# Solution sheet: biaxial strain in the (001) plane and the volume per atom of ZrTiO4 (Cmmm)

We look for the biaxial strain in the (001) plane that brings the volume per atom of ZrTiO4 (Cmmm) to 11.623 Å³. A deviation of 0.020 Å³ is allowed. The method is rigid-ion Morse, in LAMMPS. We can run the calculation at -1, -0.5, 0, +0.5 and +1 % only.

The calculation at -1 % comes first. It gives 11.462 Å³.

At this point the value is too low. The next setting follows from a known fact: stretching a crystal usually gives it more volume. So we take -0.5 %. This gives 11.537 Å³.

From the last two runs, a straight line puts the target at about +0.07 %. The nearest setting is 0 %. There we get 11.613 Å³.

This meets the target 11.623 Å³. No further runs are needed.